The aim is to find, among 14 films that contain arsenic, a crystal with a minimum direct gap of 2.075 eV within 0.040 eV. Candidates are calculated one after another with PBE in VASP.

Below, the mean nearest-neighbour distance of each candidate is given as found in earlier calculations.

| candidate | crystal structure | film | mean nearest-neighbour distance (Å) |
|---|---|---|---|
| In2SbAs(110) | – | 9 Å, Sb at the surface | 2.6901 |
| Al4SbAsP2(010) | Cm | 4.1 Å | 2.3695 |
| Al3Ga2As3P2(100) | Imm2 | 8.0 Å | 2.3901 |
| Al2InAs3(010) | Imm2 | 12.4 Å | 2.4970 |
| Ga3AsP2(010) | Imm2 | 11.8 Å | 2.3856 |
| In5Sb3As2(100) | I-4m2 | 6.9 Å | 2.7615 |
| Al2In3Sb3As2(11-20) | R3m | 4.4 Å | 2.6227 |
| Tl2Ag2AsCl(100) | Pmn2_1 | 6.9 Å | 2.6697 |
| GaInBiAs(11-20) | R3m | 6.7 Å | 2.6058 |
| AlIn2As3(010) | Cc | 6.4 Å | 2.5332 |
| Mg2Sn2As3P(11-20) | – | 9 Å, P at the surface | 2.5521 |
| ZnAs(010) | Pbca | 3.7 Å | 2.4335 |
| Ga2In2AsP3(11-20) | R3m | 8.2 Å | 2.4359 |
| Ga2In3As4P(11-20) | R3m | 8.4 Å | 2.5222 |

Within films that contain arsenic, those with a larger mean nearest-neighbour distance have mostly shown a smaller minimum direct gap in earlier results, and this guides the search. For Tl2Ag2AsCl(100), the first candidate, the calculated minimum direct gap is 0.904 eV. The result lies below the target. The next candidate therefore has a smaller mean nearest-neighbour distance: Ga3AsP2(010), at 2.3856 Å, which gives 1.315 eV. To bring the value up, the search moves to a smaller mean nearest-neighbour distance. With 2.3695 Å, Al4SbAsP2(010) is chosen, and it gives 2.063 eV. That matches the target of 2.075 eV, so this is the crystal that was sought.